## Crystals that contain chlorine: crystal with a given bulk modulus

We seek, among 10 crystals that contain chlorine, one whose bulk modulus is 23 GPa within 1 GPa, calculating the bulk modulus of one candidate at a time with PBEsol in VASP 6.6.1. The mean nearest-neighbour distance of each candidate is known from earlier calculations:

| candidate | mean nearest-neighbour distance (Å) |
|---|---|
| Rb2ZnNiCl6 (P-3m1) | 2.60 |
| KCl (CsCl type) | 3.24 |
| Mg3H2Cl4 (I4/mmm) | 2.13 |
| CsCdCl3 (cubic perovskite) | 2.82 |
| LuBi2ClO4 (P4/mmm) | 2.37 |
| CaCl2 (fluorite) | 2.87 |
| Sr2PCl (R-3m) | 3.02 |
| Ca3PCl3 (Pm-3m) | 2.81 |
| Rb4I3Cl (Pm-3m) | 3.58 |
| Cs4Cl3F (Pm-3m) | 3.37 |

Among crystals that contain chlorine, a larger mean nearest-neighbour distance has mostly gone with a lower bulk modulus in earlier results. The choice of candidate follows this trend.

Run 1, Ca3PCl3: 44 GPa.

Since the last result is too high, the next candidate has a larger mean nearest-neighbour distance: KCl, at 3.24 Å, giving 22 GPa.

This meets the target of 23 GPa, so the search ends with this crystal.